Calculations with SevenNet-l3i5 in SevenNet 0.13.0 determine the maximum zone-centre phonon frequency without LO shift of 14 crystals that contain silicon, one at a time, until one comes to 873.92 cm⁻¹, within 20.00 cm⁻¹.

Known values of the mean atomic mass for all candidates are given below.

| candidate | mean atomic mass (u) |
|---|---|
| LuNbSiGeO8 (I-4m2) | 41 |
| NbSiC2 (P6_3mc) | 36 |
| SiGePb2O8 (Pmmm) | 54 |
| MoSi2C3 (P3m1) | 31 |
| NbVWSi6 (P2) | 55 |
| Si4Ge3SnC2 (Cm) | 47 |
| Hf3Si3N8 (R3) | 52 |
| WMo3Si8 (C2/m) | 58 |
| Si5Ge3 (Amm2) | 45 |
| WSi2PbO8 (Pmmm) | 48 |
| CoPt2W2Si4 (P3m1) | 103 |
| SiSnC2 (P6_3mc) | 43 |
| SiGeO4 (F-43m) | 27 |
| ZrTaSiC (R3m) | 78 |

For crystals that contain silicon, earlier results link the mean atomic mass to the maximum zone-centre phonon frequency without LO shift: where the mean atomic mass is higher, the maximum zone-centre phonon frequency without LO shift is mostly lower. The choice of candidates follows this.

A first calculation for WSi2PbO8 yields 847.26 cm⁻¹. Since the value is below the target, Si5Ge3 is chosen for its lower mean atomic mass of 45 u. Its result is 436.63 cm⁻¹. The result for Si5Ge3 moved away from the target, against the rule of thumb. So the mean atomic mass is not all that counts, and the search goes on. Since the value is below the target, SiGeO4 is chosen for its lower mean atomic mass of 27 u. Its result is 1110.78 cm⁻¹. By a straight line through the two latest results, the target lies near a mean atomic mass of 33 u. The nearest remaining candidate is MoSi2C3, with 31 u, which gives 858.50 cm⁻¹. This is the crystal that was looked for, and the search ends.